# Finding the pressure that gives KLaZrNbO6 (F-43m) a chosen mean nearest-neighbour distance

For KLaZrNbO6 (F-43m), the question is which pressure brings the mean nearest-neighbour distance to 2.202 Å within 0.002 Å. Calculations with SevenNet-0 in SevenNet 0.13.0 were used to find out. Because the available runs cover just 0, 2.5, 5 and 10 GPa, the question can only be answered to the resolution of these settings.

Starting at 0 GPa gives a value of 2.212 Å. It is known that pressure usually brings the atoms closer together. As the result up to this point was too high, this pointed towards 2.5 GPa, which gave 2.202 Å. This lies close enough to the target of 2.202 Å, and the search was therefore stopped after two runs.